**Crystals of space group I4/mmm that contain calcium: identification of a crystal with a target transverse speed of sound**

To identify a crystal with a transverse speed of sound of 1.855 km/s (tolerance 0.040 km/s) among 8 crystals of space group I4/mmm that contain calcium, candidates were calculated sequentially with PBE in VASP 6.6.1. Values of volume per atom for each candidate, from earlier calculations, are listed below.

```
candidate	volume per atom (Å³)
SrCa2F6	14.9
Cs2Ca2BrCl5	33.6
Cs2Ca2Br5Cl	37.4
K5Ca2P3	31.9
Sr5Ca3	49.9
Cs5Ca2As3	40.4
Sr3Ca5	46.7
CaGe2	22.4
```

The selection uses a trend from earlier results for crystals of space group I4/mmm that contain calcium: where the volume per atom is larger, the transverse speed of sound is mostly lower.

The first candidate is K5Ca2P3. Its transverse speed of sound comes out as 2.701 km/s. Too high. Moving to a larger volume per atom, the next run is Sr5Ca3 (volume per atom 49.9 Å³), with a result of 1.668 km/s. A linear estimate from the last two results gives a volume per atom of roughly 46.6 Å³. The closest remaining candidate is Sr3Ca5 (46.7 Å³), with a result of 1.864 km/s. This crystal is the one sought, and the search ends.